## Tuning the Young's modulus of ScAs (rock salt) through the share of As replaced by P

I wanted to find the share of As replaced by P at which ScAs (rock salt) has a Young's modulus of 133 GPa (tolerance 1 GPa), so I ran UPET 0.3.1 with PET-OMAD-S at several settings. The settings available to me are 0, 25, 50, 75 and 100 %, and nothing in between.

I began with 75 %, which gave 138 GPa.
Since the value was too high and one run says nothing about the direction, I checked 25 % too and found 132 GPa.
Close enough to the target, so I stopped here.
Interpolating between the runs, exactly 133 GPa would be reached at about 33.3 %.